For AlGaInP3 (Cm), which strain along [010] under uniaxial stress brings the band gap to 2.643 eV? We accept a result within 0.004 eV. Calculations are done with GLLB-SC, using GPAW. Geometry: relaxed with PBEsol before the calculations shown here. The available settings are -1, -0.5, 0, +0.5 and +1 %. No other values can be run.

The first run is at -0.5 %. It gives 2.585 eV.
The value is too low. We do not yet know the direction, so we try +0.5 %. This gives 2.641 eV.
So +0.5 % is the answer. It gives 2.641 eV, which meets the target of 2.643 eV.